## A search over crystals of three elements for a given minimum direct gap

We search 12 crystals of three elements for one whose minimum direct gap equals 2.3 eV within 0.1 eV. Each candidate requires a calculation with LDA, carried out in Quantum ESPRESSO 7.5. The crystal structures had been relaxed with PBE+D3(BJ) before these calculations. The mean atomic mass is already known for each candidate and is listed below.

| candidate | mean atomic mass (u) |
|---|---|
| WMo4S10 (Cm) | 59.22 |
| AlGaO3 (R3m) | 28.94 |
| Mg2AsI (R3m) | 62.61 |
| SrHI (P4/nmm) | 71.84 |
| AlB5N6 (Amm2) | 13.76 |
| AlBN2 (P-6m2) | 16.45 |
| ZrPtS4 (P2/m) | 69.09 |
| AlBN2 (R3) | 16.45 |
| Mg4H2O5 (P-3m1) | 16.29 |
| CdPtBr6 (R-3m) | 98.36 |
| WMo3Se8 (P-6m2) | 91.95 |
| Sn4Se3S5 (P3m1) | 72.67 |

Since earlier results for crystals of three elements show that a higher mean atomic mass mostly comes with a smaller minimum direct gap, the candidates are chosen with this in mind.

The first candidate is Sn4Se3S5, and its minimum direct gap comes out as 0.8 eV.

This is too low, so a crystal with a lower mean atomic mass is chosen next: AlGaO3, with a mean atomic mass of 28.94 u. It gives 1.9 eV.

The result falls short of the target. The next candidate therefore has a lower mean atomic mass: AlBN2 (P-6m2) (16.45 u), which gives 2.3 eV.

With this value the target of 2.3 eV is met within the tolerance, and this crystal is taken as the one sought.